The task is to tune the biaxial strain in the (0001) plane for Zr3HfSe8 (P-3m1) until its mean nearest-neighbour distance is 2.6709 Å, give or take 0.0008 Å. Each run is a PET-OMat-S+D3(BJ) calculation in UPET 0.3.1. The setting is limited to a fixed set. It can take -0.8, 0, +0.8 and +1.6 %, and nothing in between.

At 0 %, the first run gives 2.6761 Å.

So far the value is too high. Physics helps here: stretching a crystal usually moves its atoms apart. The next run therefore uses -0.8 % and gives 2.6709 Å. That is close enough to 2.6709 Å. We stop here.